At which pressure does the density of Al3InAs4 (P-43m) reach 4.31 g/cm³, within 0.01 g/cm³? This is answered by calculations with MACE-MPA-0 in MACE 0.3.16. Only the settings 0, 1.5, 3 and 6 GPa can be computed.

A first calculation at 0 GPa gives 4.15 g/cm³.

So far the value is too low. It is known that pressure raises the density. The search therefore moves to 1.5 GPa, with the result 4.24 g/cm³.

From a linear estimate based on the last two runs, the target should be reached at roughly 2.7 GPa. The nearest available setting is 3 GPa, so the next run is made there. It gives 4.31 g/cm³.

The target is reached within the tolerance after three runs, and the search ends here.